We look for the share of Ni replaced by Pd that gives Fe2CoNi (Pmma) a volume per atom of 11.08 Å³, within 0.07 Å³, using PBEsol calculations in VASP 6.6.1. The settings that can be run are 0, 25, 50, 75 and 100 %, and nothing in between.

The search begins at 75 %, which gives 11.72 Å³.

At this point the result is too high, but one run cannot show the direction. A second run at 25 % yields 11.08 Å³. The target of 11.08 Å³ is now met within the tolerance, and the search is complete.